The question here is which of 10 crystals that contain indium has a volume per atom of 11.404 Å³, within 0.400 Å³, with the volume per atom calculated for one candidate at a time at the PET-MAD-S 1.6 level in UPET. The mean atomic mass of every candidate is already known and is listed in the following table.

| candidate | structure | mean atomic mass (u) |
|---|---|---|
| Ga2In3Sb4As | Cm | 105 |
| GaIn3P4 | Pm-3m | 67 |
| In2S3 | I4_1/amd | 65 |
| Al2In6Sb2As5P | Imm2 | 87 |
| Sc4GaInN6 | C2/m | 37 |
| AgInTe2 | P4/mmm | 119 |
| Al4In2SbAs3P2 | Cm | 62 |
| LiInS2 | P3m1 | 46 |
| GaInSe2 | R3m | 86 |
| AlGa2InSb3As | Pm | 90 |

The choice of candidates was guided by earlier results for crystals that contain indium, in which a higher mean atomic mass is mostly accompanied by a larger volume per atom.

GaIn3P4 is taken as the first candidate and yields 19.834 Å³.

Because the last value is too high, Sc4GaInN6 is chosen next for its lower mean atomic mass of 37 u, yielding 11.261 Å³.

As this result meets the target within the tolerance, this crystal is the one being looked for, and the search was complete after two runs.